Using PBEsol in the unnamed plane-wave code, we search 15 crystals that contain aluminium for one with a formation energy of -2.5650 eV/atom, allowing a deviation of 0.1000 eV/atom. Candidates are calculated one at a time. Earlier calculations give the mean nearest-neighbour distance for every candidate, as shown in the following table.

| candidate | structure | mean nearest-neighbour distance (Å) |
|---|---|---|
| Al3FeNi4 | Cmmm | 2.45 |
| TiAl5 | R32 | 2.75 |
| AlGa4Sb5 | I-4m2 | 2.65 |
| AlCuAu | half-Heusler | 2.52 |
| AlCd2AgTe4 | Amm2 | 2.69 |
| ZnAlAsS | R3m | 2.36 |
| Cs3AlF6 | Fm-3m | 2.22 |
| AlPd7 | Fm-3m | 2.73 |
| Sc2AlGa4InO12 | P1 | 1.88 |
| ScAl3Ga4O12 | P1 | 1.84 |
| Al2BiP | R-3m | 2.64 |
| Ti3Al2WC2 | P3m1 | 2.27 |
| Al2Ga2Sb3P | Cmm2 | 2.51 |
| Al3In2As4P | Imm2 | 2.46 |
| Al2Pt | I4/mmm | 2.58 |

Among crystals that contain aluminium, earlier results suggest that the formation energy is mostly higher when the mean nearest-neighbour distance is larger. The search makes use of this trend.

The first candidate is Al2BiP, with a formation energy of -0.1040 eV/atom. Too high. The next choice is Sc2AlGa4InO12, with a smaller mean nearest-neighbour distance of 1.88 Å, and it yields -2.3931 eV/atom. That is too high. Moving to a smaller mean nearest-neighbour distance, we take ScAl3Ga4O12, whose mean nearest-neighbour distance is 1.84 Å. Its result is -2.5440 eV/atom. The search ends here, as this crystal matches what we were looking for.